We want to know the share of Al replaced by Ge for which the volume per atom of AlNi (CsCl type) comes to 12.278 Å³ within 0.050 Å³. Calculations with PET-OMat-S, carried out in UPET, will tell us. For this task, the runs have been set up at 0, 25, 50, 75 and 100 % and at no other settings.

A first run at 25 % gives a value of 12.108 Å³.

Because the result is too low and a single run says nothing about the direction, we add a run at 50 %. The result is 12.300 Å³.

This is close enough to 12.278 Å³, so the answer is 50 %, where we obtain 12.300 Å³. The search took two runs.